# Determination of the strain along [1-100] under uniaxial stress that gives YAlO3 (R32) a specified band gap

To establish the strain along [1-100] under uniaxial stress that gives YAlO3 (R32) a band gap of 5.850 eV, within 0.010 eV, a series of HSE06 calculations is run in VASP 6.6.1. The underlying structures are those obtained from an earlier relaxation with PBEsol. Calculations are available only at -1.2, 0, +1.2 and +2.4 %.

At 0 %, the starting point, the calculation gives 5.939 eV. The value is higher than the target. To establish which way to proceed, a second calculation is performed at +2.4 %, which yields 5.762 eV. A straight line through the two most recent results suggests the target near +1.2 %. The closest available setting is at +1.2 %, and there the value is 5.849 eV. This lies within the tolerance, and no further runs are required.

All runs are listed in the following table in the order of their execution.

| strain (%) | band gap (eV) |
|---|---|
| 0 | 5.939 |
| 2.4 | 5.762 |
| 1.2 | 5.849 |